This search looks for the share of Ga replaced by In that brings the lattice parameter b of AlGa3P4 (Amm2) to 8.094 Å within 0.020 Å. All runs use PBE in the unnamed code. The available settings are 0, 33.3, 66.7 and 100 %, and runs at settings in between are not possible.

The search begins at 0 %, which gives 7.789 Å. Too low at the extreme setting means the remaining settings are all on one side. The next run uses 66.7 % and returns 8.085 Å. Here the result falls within the tolerance around the target 8.094 Å, and the search ends.